### Finding the share of Se replaced by Te that gives In4Se3S (Pm) a chosen density

Using PBE+D3(BJ) in the unnamed code, we vary the share of Se replaced by Te for In4Se3S (Pm) until its density comes to 5.35 g/cm³, within 0.01 g/cm³. Only the settings 0, 33.3, 66.7 and 100 % are available for runs.

The search begins with a run at 0 %, which gives 5.30 g/cm³. Since the first run already used a setting at the edge of the range and gave too low a value, only one direction is left. The run with 66.7 % gives 5.43 g/cm³. A linear estimate from the last two runs puts the target near 26 %. We run at 33.3 %, the closest setting available, and get 5.36 g/cm³. That is close enough to the target of 5.35 g/cm³, and the search stops.